**Choice of the biaxial strain in the (001) plane for a given volume per atom of Al2GaAs2P (I-4m2)**

At which biaxial strain in the (001) plane does the volume per atom of Al2GaAs2P (I-4m2) reach 22.27 Å³, within 0.03 Å³? We answer this with PBE+D3(BJ) calculations in GPAW 26.7.0. The available settings are 0, +1, +2 and +3 %. No other settings can be run.

At 0 %, the first run gives 22.05 Å³.

The current result is too low. It is known that stretching a crystal usually gives it more volume. This points to +1 %, which gives 22.26 Å³. That is close enough to 22.27 Å³. No further runs are needed.